Which of 9 crystals of three elements has a minimum direct gap of 0.84 eV, within 0.09 eV? The minimum direct gap is calculated with TASK in GPAW, one candidate at a time. The crystal structures were relaxed beforehand with PBEsol. The candidates and their known mean atomic masses are as follows.

| candidate | structure | mean atomic mass (u) |
|---|---|---|
| CuScO2 | R-3m | 35 |
| GePb2Te3 | P3m1 | 145 |
| HgCdSe2 | Pmn2_1 | 118 |
| MgZn2Se3 | P3m1 | 65 |
| ZrSi5N8 | I-4 | 25 |
| CaHfN2 | I4_1/amd | 62 |
| ZnSnP2 | I-42d | 62 |
| LiNbS2 | P6_3/mmc | 41 |
| HfPtSi | half-Heusler | 134 |

Earlier results for crystals of three elements show that those with a higher mean atomic mass mostly have a smaller minimum direct gap. This guides the choice of the next candidate.

LiNbS2 is calculated first. The result is 1.84 eV. Too high. The search moves to a higher mean atomic mass and takes MgZn2Se3 (65 u). Its result is 3.18 eV. The rule of thumb fails for MgZn2Se3, whose result moved away from the target. The mean atomic mass is only part of the picture. The search goes on. Since the value is too high, GePb2Te3 is chosen next for its higher mean atomic mass, 145 u. It gives 0.90 eV. The result meets the target value 0.84 eV. This crystal is the one sought, found after three runs.